Which of the crystals that contain oxygen has the wanted transverse speed of sound

Among 10 crystals that contain oxygen, which has a transverse speed of sound of 2.47 km/s? We accept a deviation of 0.04 km/s. The transverse speed of sound comes from MACE-MPA-0 calculations in MACE, one candidate at a time.

We already have the mean atomic mass for all candidates. The table lists it.

| candidate | mean atomic mass (u) |
|---|---|
| TaO (Pm-3m) | 98.5 |
| ZrHf2NbO8 (P2) | 55.8 |
| La4AlGa3O12 (R-3) | 49.2 |
| Hg2Ir2O7 (Fd-3m) | 81.6 |
| Ti2Sn3O10 (P4_2/mnm) | 40.8 |
| Ba2NbSbO6 (P4/mmm) | 58.5 |
| ZrWBi2O8 (C2) | 68.4 |
| MgCdO2 (Pmmn) | 42.2 |
| Hf2Si2SO7 (Cm) | 46.4 |
| Hf2TiNbO8 (Cmmm) | 52.1 |

In crystals that contain oxygen, a higher mean atomic mass tends to come with a lower transverse speed of sound. Earlier results show this, and it steers the next pick.

The first candidate is Ba2NbSbO6. Its transverse speed of sound comes out as 2.97 km/s. This lies above the target. We move to a higher mean atomic mass and pick Hg2Ir2O7 (81.6 u). It gives 2.49 km/s. That matches the target of 2.47 km/s. The search ends here.